Calculations with PBEsol in VASP were used to find at which pressure the change in volume per atom of MgZnO2 (C2/m) came to -2.774 %, within 0.200 %. Calculations could be carried out only at 2.5, 5, 7.5 and 10 GPa.

Starting at 2.5 GPa, the calculation returned -1.381 %. The value from the first run was too high, and that run had already used a setting at the limit of the range. This left settings on one side only. The run with 5 GPa gave -2.688 %. The result lay within the tolerance around the target of -2.774 %, so no further run was made.